# On the biaxial strain in the (10-10) plane required for a given band gap of Sn4SeS7 (R3m)

For Sn4SeS7 (R3m), the biaxial strain in the (10-10) plane is sought at which the band gap comes to 1.408 eV, within 0.010 eV. Each run is a calculation with HSE06@PBE in GPAW 26.7.0. Relaxation of the crystal structures was carried out in advance with LDA. The set of settings at which calculations were possible is limited to -2.4, -1.6, -0.8 and 0 %.

At 0 %, the initial run yields 1.636 eV. A value that is too high at an extreme setting leaves only one direction open. Accordingly, −0.8 % was examined next, and it gave 1.562 eV. A straight line through the last two results reaches the target at about −2.46 %. The nearest available setting is −2.4 %, which gives 1.410 eV. The result is therefore within the tolerance, and the search concludes.